## A target minimum direct gap among crystals that contain lithium

We searched 13 crystals that contain lithium for a minimum direct gap of 2.059 eV (tolerance 0.100 eV), calculating one candidate after another with HSE06 in VASP 6.6.1. The geometries used here come from an earlier relaxation with PBEsol.

Known values of the mean atomic mass for the candidates are as follows.

| candidate | structure | mean atomic mass (u) |
|---|---|---|
| BaCaLi2As2 | P-3m1 | 56.86 |
| Li2SiO3 | Cmc2_1 | 14.99 |
| Li5TaO5 | C2/m | 26.88 |
| Li6SeS2 | I4/mmm | 20.53 |
| Li2AuAsO4 | P-42m | 43.72 |
| Li2MoSnO6 | R3 | 32.45 |
| LiAgH2O2 | Pma2 | 24.80 |
| LiAu3O2 | R-3m | 104.97 |
| Cs2LiInCl6 | R-3m | 60.03 |
| LiAuRe2O8 | I-4 | 58.69 |
| Li8PbO6 | R-3 | 23.91 |
| Li2TiWO6 | P4/m | 34.16 |
| Li2BiPO6 | R3 | 34.98 |

Earlier results for crystals that contain lithium suggest that the minimum direct gap is mostly smaller where the mean atomic mass is higher, and the search uses this as a guide. The search starts with LiAuRe2O8, giving 2.305 eV. Too high. A higher mean atomic mass should help, so Cs2LiInCl6 (60.03 u) comes next, giving 4.906 eV. Cs2LiInCl6 does not follow the rule of thumb: its result lies further from the target, so the mean atomic mass alone is not enough. We continued. A crystal with a higher mean atomic mass is needed because the last value is too high. The choice falls on LiAu3O2 (mean atomic mass 104.97 u), which gives 2.021 eV. That identifies the crystal sought, and no further candidates are needed.